**Picking a crystal from antimony-doped crystals by its substitution energy**

Goal: find which of 14 antimony-doped crystals comes to a substitution energy of 1.454 eV, within 0.100 eV. I ran MACE-MPA-0+D3(BJ) in MACE, one candidate after another.

Earlier calculations already give the change in volume per atom for all candidates. Here they are:

```
candidate   crystal structure                      defect  change in volume (%)
Mo2TeSeS2                P3m1  Sb-doped, cell of 24 atoms                  0.39
Zn2CdTeS2                P3m1  Sb-doped, cell of 36 atoms                  1.27
MgTiAu2Ge2                R3m  Sb-doped, cell of 24 atoms                  2.07
Si3Ge3N8                   R3  Sb-doped, cell of 28 atoms                  3.22
W2Mo2SeS7                  Cm  Sb-doped, cell of 24 atoms                  2.81
CdCuAgSiS4                I-4  Sb-doped, cell of 32 atoms                  1.14
Ba2ZnGe2O7            P-42_1m  Sb-doped, cell of 24 atoms                  1.74
CaGeN2                  I-42d  Sb-doped, cell of 32 atoms                  2.90
Mo2TeSe2S                P3m1  Sb-doped, cell of 36 atoms                 −0.62
WMoSe4                   C2/m  Sb-doped, cell of 24 atoms                  2.18
W3MoSe5S3                P3m1  Sb-doped, cell of 36 atoms                  0.21
WSe2                 P6_3/mmc  Sb-doped, cell of 24 atoms                  3.01
Al4TeSe2S                P3m1  Sb-doped, cell of 32 atoms                  1.03
SnS2                CdI2 type  Sb-doped, cell of 27 atoms                  0.40
```

In earlier results for antimony-doped crystals, the substitution energy is mostly higher when the change in volume per atom is larger. This trend guides the choice.

I started with Sb-doped W2Mo2SeS7, which gives 4.689 eV. Too high. I moved to Sb-doped Mo2TeSe2S, whose change in volume per atom is smaller at −0.62 %, and got 0.532 eV. From a linear estimate over the last two runs, the change in volume per atom should be about 0.14 %. The closest remaining candidate is Sb-doped W3MoSe5S3 at 0.21 %, which gives 1.691 eV. After three runs, the search ends without a match. Going by the results so far and the rule I used to pick candidates, the crystal I am after should have a change in volume per atom between −0.62 % and 0.21 %, but none of the untried candidates falls in that range. The closest I got was Sb-doped W3MoSe5S3, at 1.691 eV.